The aim is to find the pressure that brings the lattice parameter c of LiCdH2 (P4/mmm) to 2.9595 Å with a tolerance of 0.0100 Å. Calculations are carried out at the r2SCAN level in GPAW. No settings other than 0, 2.5, 5 and 10 GPa were included in the calculations.

An initial run at 0 GPa yields 3.0351 Å. The present value is too high. Because pressure usually shortens the lattice parameters, the appropriate next setting is 5 GPa, and this yields 2.9076 Å. A straight line through the last two runs reaches the target at approximately 3.0 GPa. The nearest available setting, 2.5 GPa, gives 2.9627 Å. Agreement with 2.9595 Å is thus achieved within the tolerance, concluding the search after three runs.